Searching crystals of space group P3m1 that contain sulfur for a target Young's modulus

Among 10 crystals of space group P3m1 that contain sulfur, we look for a Young's modulus of 60.8 GPa within 0.8 GPa, computing each candidate with PET-OMat-S+D3(BJ) in UPET 0.3.1.

The table below lists the formation energy of each candidate from earlier calculations.

```
candidate	formation energy (eV/atom)
GaIn3S4	-0.61
ZrVSnS6	-0.99
In2TeS	-0.40
HfSeS	-1.52
PtSn2SeS5	-0.48
GeSnSe3S	-0.29
Ga4In4Se5S3	-0.54
CdHgS2	-0.44
CdZnS2	-0.75
TiSnSe2S2	-0.81
```

Among crystals of space group P3m1 that contain sulfur, a higher formation energy has mostly gone together with a lower Young's modulus in earlier results, and the search makes use of this. The search opens with In2TeS. Its Young's modulus is 35.4 GPa. Too low. Next comes ZrVSnS6, with a lower formation energy of −0.99 eV/atom. We obtain 61.2 GPa. The value meets the target of 60.8 GPa within the tolerance, so this crystal is the one we want.